Suppose we need the minimum direct gap of SiC (zinc blende) to be 1.773 eV, within 0.060 eV. We find the thickness of a hydrogen-capped film with (110) faces that achieves this by calculating with PBE in GPAW 26.7.0 at one setting after another. Before these calculations, the structures had been relaxed with another method, PBEsol. Keep in mind that the search is limited to the settings 4.6, 7.7, 10.8 and 13.9 Å, because runs can only be carried out at these.

A first run at 7.7 Å returns 2.258 eV. We are above the target. To learn which way to go, we need a second run, and at 10.8 Å it gives 1.950 eV. We are closer but not there yet. Continuing in the same direction to 13.9 Å, we find 1.787 eV. This meets the target within the tolerance, and the search stops here. All together, three runs were made.

The next table gathers the runs from this section in the sequence in which they were done.

```
thickness (Å)  minimum direct gap (eV)
7.7                              2.258
10.8                             1.950
13.9                             1.787
```